### Finding a crystal with a given bulk modulus among crystals that contain palladium

We look for a crystal with a bulk modulus of 136.8 GPa, within 0.9 GPa, among 11 crystals that contain palladium. Each candidate is calculated separately with PET-OMat-S, using UPET.

Previous calculations supply the volume per atom of all candidates, as shown in the table below.

```
candidate    structure  volume per atom (Å³)
PdPt3Ge4            Pm                  16.8
ZnAl3Pd12       P4/mmm                  14.9
CoPdGe2         Pmn2_1                  14.9
Fe2CoNi2Pd3       Amm2                  12.9
Co2Ni3PdRu2       Pmm2                  12.3
Hf2CoPd        Heusler                  17.1
Al2AgPdSn2       P-6m2                  21.0
PdRuSi4           R-3m                  15.7
AuPd5Sn2          Amm2                  16.9
HfPdO3             R-3                  12.8
AlPd6BBi           P-6                  15.4
```

Earlier results for crystals that contain palladium show that those with a larger volume per atom mostly have a lower bulk modulus. This trend guides the choice of the next candidate.

The first candidate is Fe2CoNi2Pd3, and its bulk modulus comes out as 156.0 GPa. The value is above the target. The next candidate therefore has a larger volume per atom: ZnAl3Pd12, at 14.9 Å³, gives 155.3 GPa. Since the last result is too high, PdPt3Ge4 is chosen next for its larger volume per atom of 16.8 Å³. The calculation gives 137.3 GPa. This crystal meets the requirement, and the search is complete after three runs.